### Selection by effective electron mass among crystals that contain germanium

Among 11 crystals that contain germanium, the one with an effective electron mass of 0.33 mₑ, within 0.02 mₑ, is sought. Candidates are calculated one after another with r2SCAN, using VASP.

The table below lists the band gap of each candidate as obtained in earlier calculations.

```
candidate     structure  band gap (eV)
TiSiGe2O8          Cmmm          2.205
Si2GeO6            C2/c          4.493
SiGeO4             Pnc2          4.199
HfGeSO2          P4/mmm          0.801
Zn3SiGe2C3S3       P31m          1.807
CsGeBrCl2            Cm          1.693
Cd2SiGeAs4          I-4          0.563
Hf2SiGeO8          P2/c          5.578
Cs2GeCl6          Fm-3m          2.662
CdCu2GeSe2S2         C2          0.446
Na3AgGe2S6           P1          1.943
```

For crystals that contain germanium, a larger band gap has in earlier results usually been accompanied by a larger effective electron mass. The next candidate was selected accordingly. The search begins with CsGeBrCl2, which gives 0.23 mₑ. This result is too low, so a crystal with a larger band gap is taken next: TiSiGe2O8, with 2.205 eV. It gives 1.44 mₑ. The straight line through the two latest results indicates a band gap of about 1.735 eV. Among those left, Zn3SiGe2C3S3, at 1.807 eV, is nearest. It yields 0.34 mₑ. As the result lies within the tolerance, the search ended with this crystal.